Here we're looking for the pressure that gives Rb2O (antifluorite) a lattice parameter a of 6.614 Å, within 0.007 Å. The calculations are done with WC in ABINIT 10.8.3. The runs are limited to 0, 0.5, 1, 1.5 and 2 GPa, with nothing in between.

Starting at 1.5 GPa, we get 6.582 Å.

We know that pressure usually shortens the lattice parameters. With the current value too low, the sensible next step is 0.5 GPa, and that gives 6.651 Å.

A straight line through the last two runs hits the target at about 1.04 GPa. The nearest setting we can use is 1 GPa, which gives 6.615 Å.

That's within the tolerance of the target, so we can stop here.